**Biaxial strain in the (001) plane needed for a target density of TiTa5Si3C3 (Cm)**

The question is at which biaxial strain in the (001) plane the density of TiTa5Si3C3 (Cm) comes to 11.09 g/cm³, within 0.01 g/cm³. The runs use PBEsol in the unnamed plane-wave code. Runs are possible only at -2.25, -1.5, -0.75 and 0 %.

The first run, at 0 %, gives 10.91 g/cm³.
The value is too low. We know that stretching a crystal usually lowers its density. So we move to -0.75 %. The result is 10.99 g/cm³.
A linear estimate from the last two runs gives about -1.69 %. The run is made at -1.5 %, the nearest setting. Result: 11.06 g/cm³.
The value moved toward the target but did not reach it. So the run at -2.25 % goes further. It gives 11.13 g/cm³.
The search ends without a match. The target 11.09 g/cm³ lies between the results for -2.25 % and -1.5 %. These are neighbouring settings. Both results miss the tolerance. Setting -1.5 % comes closest, at 11.06 g/cm³. Linear interpolation gives about -1.82 %.